Runs with HSE06@PBE in GPAW determine at which biaxial strain in the (110) plane the minimum direct gap of KHF2 (I4/mcm) equals 9.679 eV, within 0.020 eV. All calculations use structures relaxed beforehand with LDA. Our setup supports runs at -2.4, -1.2, 0, +1.2 and +2.4 % only.

The first run, at 0 %, gives 9.798 eV. Too high, and with only one run the right direction is unclear, so we probe +1.2 %, which returns 9.675 eV. The result matches the target of 9.679 eV within the tolerance, and the search stops after two runs.